Here is the question. At which strain along [001] under uniaxial stress does the density of states near the Fermi level of YNi2Si2 (I4/mmm) reach 0.57 states/eV per atom, within 0.01 states/eV per atom? We answer it with PBEsol calculations in CP2K 2026.2. The catch is that runs exist for -2, -1, 0, +1 and +2 % and for nothing in between.

The first run is at 0 %. It gives 0.61 states/eV per atom. The result is too high. We need a second point to see the trend. At +2 % we get 0.66 states/eV per atom. The last two runs define a straight line. That line reaches the target around -1.6 %. So we go to -2 %, which gives 0.57 states/eV per atom. This is close enough to 0.57 states/eV per atom. We are done, after three runs.